This record addresses the following question: at which biaxial strain in the (001) plane does the mean nearest-neighbour distance of Ti2Al2RhRu3 (P4/mmm) reach 2.585 Å, within 0.002 Å? The answer is determined by calculations with PET-OMAD-S in UPET 0.3.1. The search is restricted to the computed settings, namely -2, -1, 0, +1 and +2 %.

At 0 %, the initial calculation yields 2.573 Å. As stretching a crystal usually moves its atoms apart, and the value obtained so far was too low, the search continued with +1 %. The result was 2.585 Å. As the result falls within the tolerance, the search is complete.